For InAs (zinc blende), the share of In replaced by Al is sought at which the mean nearest-neighbour distance equals 2.46 Å to within 0.01 Å. The mean nearest-neighbour distance is calculated with PET-MAD-S 1.6 using UPET 0.3.1. It should be recorded that runs were possible at 0, 25, 50, 75 and 100 % and at no other settings.

The initial run at 75 % returned 2.49 Å. As the value is too high and the direction is not yet known, a second point was calculated at 100 %. The result was 2.46 Å. This result falls within the accepted tolerance around the target of 2.46 Å. No further setting was tested.